Among 9 crystals of space group C2/m, we look for one with a formation energy of -1.04 eV/atom ± 0.09 eV/atom. Candidates are calculated one by one with r2SCAN in GPAW. Each candidate's mean atomic mass, known in advance, is given below.

```
candidate,mean atomic mass (u)
YScIn2N4,52
HfTi3O8,38
Cd5HgTe6,127
TiMo,72
InCu2,81
CaZrAl8,35
Ti5MoN6,35
NbMo5N6,55
CaFeClO2,33
```

The choice uses a trend from earlier results for crystals of space group C2/m: where the mean atomic mass is higher, the formation energy is mostly higher. Cd5HgTe6 is calculated first and gives -0.35 eV/atom. Too high, so next a crystal with a lower mean atomic mass: InCu2, at 81 u. It gives 0.04 eV/atom. InCu2 does not follow the guide, as its result moved away from the target. So more than mean atomic mass matters, and the search continues. Since the value is too high, the next candidate has a lower mean atomic mass: YScIn2N4, with 52 u. Result: -0.98 eV/atom. This matches the target of -1.04 eV/atom, so this crystal is the one sought. The search ends after three runs.